**Finding the biaxial strain in the (0001) plane that gives Al4C3 (R-3m) a chosen volume per atom**

At which biaxial strain in the (0001) plane does the volume per atom of Al4C3 (R-3m) reach 11.32 Å³, within 0.02 Å³? Calculations with PBEsol in VASP answer this. Calculations can be run only at the settings -2.4, -1.6, -0.8 and 0 %, so the answer has to be taken from among these values.

The result of the first run, at 0 %, is 11.49 Å³. It is known that stretching a crystal usually gives it more volume. As the value obtained so far is too high, the search moves to -1.6 %, and the result there is 11.17 Å³. Drawing a straight line through the two latest points puts the target at roughly -0.85 %. At -0.8 %, the nearest available setting, the result is 11.33 Å³. This is within the tolerance of the target, so the search ends after three runs.